**Finding the right biaxial strain in the (100) plane for a target density of YSc4GaN6 (Cm)**

We want to find the biaxial strain in the (100) plane at which YSc4GaN6 (Cm) has a density of 4.88 g/cm³, to within 0.01 g/cm³. The calculations use r2SCAN in VASP. Only the settings -0.5, 0, +0.5 and +1 % can actually be computed here.

We start at 0 % and get 4.95 g/cm³. So far the result is too high. We know that stretching a crystal usually lowers its density. That points us to +0.5 %, and this run gives 4.92 g/cm³. A linear estimate from the last two points puts the target near +1.17 %, so we run at +1 %, the closest setting, and get 4.88 g/cm³. That is within the tolerance, so the search ends here after three runs.